To find which of 14 crystals that contain sulfur comes within 0.070 μB of a maximum instantaneous d-shell moment of 3.805 μB, I ran PBEsol+DMFT in w2dynamics 1.1.5 on the bands of Quantum ESPRESSO 7.5 for one candidate at a time. These values rest on structures relaxed with r2SCAN+rVV10. The calculations assume a paramagnet at 600 K. The maximum lasting d-shell moment for each candidate, from earlier calculations:

```
candidate          max. lasting moment of a d shell (μB)
Ga2Fe2S5 (P-3m1)                                     3.8
TiNbSe2S2 (P-3m1)                                    0.2
MoS2 (R3m)                                           0.1
ZrMoTe2S2 (P-6m2)                                    0.1
TiMoTe2S2 (P3m1)                                     0.2
V2TeSe2S (P3m1)                                      0.8
NbSnSe2S2 (P-3m1)                                    0.2
TiMoSe2S2 (P3m1)                                     0.1
VS2 (P6_3/mmc)                                       0.5
Ti2TeSe2S (P3m1)                                     0.1
MnS2 (R-3m)                                          3.1
Mo2Te2SeS (P3m1)                                     0.1
TiMoTe2S2 (P-6m2)                                    0.2
Nb2Te2SeS (P3m1)                                     0.3
```

Among crystals that contain sulfur, a larger maximum lasting d-shell moment has mostly gone with a larger maximum instantaneous d-shell moment in earlier results. That guided the choice here.

ZrMoTe2S2 comes first. The calculation gives 1.745 μB.

Since the value is too low, the next choice is Ga2Fe2S5, whose maximum lasting d-shell moment is larger at 3.8 μB. The result is 3.809 μB.

That meets the target of 3.805 μB, and the search stops after two runs.